# Finding the pressure that gives HfMoO5 (Pmn2_1) a chosen mean nearest-neighbour distance

What pressure brings the mean nearest-neighbour distance of HfMoO5 (Pmn2_1) to 1.884 Å? We accept anything within 0.001 Å and find it with PBE calculations in SIESTA. The settings we can run are 0, 2, 4 and 6 GPa, and those are the only ones available to us.

We begin at 0 GPa, which gives 1.896 Å. The value so far is too high. We know that pressure usually brings the atoms closer together, so the next setting should be on the side this points to. That is 2 GPa, and it gives 1.892 Å. From the last two runs, a linear estimate says about 6.0 GPa. We go to 6 GPa, as close as we can get, and the result is 1.884 Å. This is close enough to 1.884 Å, and we can stop after three runs.

To keep track, this is the full list of runs, in the order they were done.

```json
[
  {"pressure (GPa)": 0, "mean nearest-neighbour distance (Å)": 1.896},
  {"pressure (GPa)": 2, "mean nearest-neighbour distance (Å)": 1.892},
  {"pressure (GPa)": 6, "mean nearest-neighbour distance (Å)": 1.884}
]
```